At which biaxial strain in the (001) plane does the density of Mn3Co3Sn2 (Amm2) come to 8.736 g/cm³, within 0.005 g/cm³? I answered this with CHGNet 0.3.0 calculations in the chgnet package. Runs can be done at -3, -2, -1 and 0 % and at no other setting.

I started at -1 %, which gave 8.664 g/cm³. At this point the result was too low. It is known that stretching a crystal usually lowers its density, and that told me which side to search on. The next setting was -2 %, with a result of 8.695 g/cm³.

A linear estimate from the last two runs points to about -3.3 %. I used -3 %, the closest available setting, and it gave 8.736 g/cm³. Since this lies within the tolerance, no further runs were needed. The search took three runs in total.